## Finding the biaxial strain in the (100) plane for a set strain normal to the plane in HfMn3Fe3SiGe5 (P2)

This entry finds the biaxial strain in the (100) plane at which the strain normal to the plane of HfMn3Fe3SiGe5 (P2) reaches 0.48 %, within 0.09 %. Calculations with PBEsol in the unnamed code supply each value. Runs are possible at -1.6, -0.8, +0.8 and +1.6 % only.

A first run at +1.6 % returns −0.85 %.
The value so far is too low. Since a crystal that is stretched in a plane usually gets thinner across it, the search moves to +0.8 %, which gives −0.44 %.
The last two runs, joined by a straight line, point to about −1.00 %. The search takes −0.8 %, the nearest available, and obtains 0.48 %.
The value falls within the tolerance of the target, which ends the search.